The question is which strain along [1-100] under uniaxial stress brings the mean nearest-neighbour distance of Zn5Te3S2 (R3m) to 2.4302 Å within 0.0006 Å. I calculate this with PBEsol in the unnamed plane-wave code. The available settings are -2.25, -1.5, -0.75 and 0 %, and I have no runs between them.

The first run, at 0 %, gives 2.4416 Å. Because stretching a crystal usually moves its atoms apart and the current value is too high, the next setting to try is -1.5 %. It gives 2.4337 Å. Drawing a straight line through the last two results, I expect the target at about -2.16 %. At -2.25 %, the nearest setting, I get 2.4300 Å. It meets the target of 2.4302 Å within the tolerance, so I made no further runs.